**Search over strain along [100] under uniaxial stress for a target transverse strain in Al2Ga2BiAs3 (Pm)**

Task: find the strain along [100] under uniaxial stress at which the transverse strain of Al2Ga2BiAs3 (Pm) reaches 0.24 %, within 0.02 %. Calculations use PBE in Quantum ESPRESSO. The available settings are limited to -1, -0.5, +0.5 and +1 %, and no runs are possible in between.

The first run, at +1 %, gives -0.22 %. The result so far is too low, and a crystal that is stretched in one direction usually shrinks across it. On that basis the search continues with +0.5 %, which returns -0.10 %.

A straight line through the two latest points meets the target near -0.92 %, so -1 % is chosen. Result: 0.25 %. That meets the target of 0.24 % within the set tolerance, so no further runs are needed.